The biaxial strain in the (0001) plane is sought at which the band gap of AlBiO3 (R3m) comes to 2.47 eV, to within 0.01 eV. Runs use LDA with FLEUR. Before these calculations, all structures had been relaxed with r2SCAN. The answer is limited to the computed settings, which are -2.4, -1.2, 0, +1.2 and +2.4 %.

At +1.2 %, the starting point, the result is 2.49 eV.

This is too high, and one run does not show which way to go, so a second run is made at +2.4 %. It gives 2.47 eV. This is within the tolerance of the target, and the search ends after two runs.